A maximum zone-centre phonon frequency without LO shift of 543 cm⁻¹ is wanted, within 20 cm⁻¹. The candidates are 10 crystals of space group Cmm2. Each is calculated in turn, with SevenNet-l3i5 in SevenNet 0.13.0.

The mean atomic mass of each candidate is available beforehand. It is shown here.

| candidate | mean atomic mass (u) |
|---|---|
| Ba3Ti2SnO9 | 51.36 |
| BaZrAg2Te4 | 119.34 |
| NbIr2RuO8 | 58.87 |
| Zr2SiGeO8 | 34.26 |
| MnFe2PtB2 | 63.89 |
| SiGeSn2O8 | 38.84 |
| SrZrAg2Te4 | 113.12 |
| TiTaWMo | 127.15 |
| Si2Ge3Sn2C | 65.44 |
| ZrAg2PbTe4 | 128.07 |

Among crystals of space group Cmm2, a higher mean atomic mass has mostly been found together with a lower maximum zone-centre phonon frequency without LO shift. The choice of candidates is guided by this.

For ZrAg2PbTe4, taken first, a maximum zone-centre phonon frequency without LO shift of 219 cm⁻¹ is found. The result is too low. A lower mean atomic mass is therefore sought. Si2Ge3Sn2C is chosen (65.44 u), and it gives 729 cm⁻¹. Too high a value is found. Next comes SrZrAg2Te4, whose mean atomic mass is higher, at 113.12 u. The result is 220 cm⁻¹. Among the untried candidates, none has a mean atomic mass between 65.44 u and 113.12 u. This interval is where the wanted crystal is expected, given the results so far and the search rule. The search is therefore ended without a hit. The closest value was 729 cm⁻¹, for Si2Ge3Sn2C.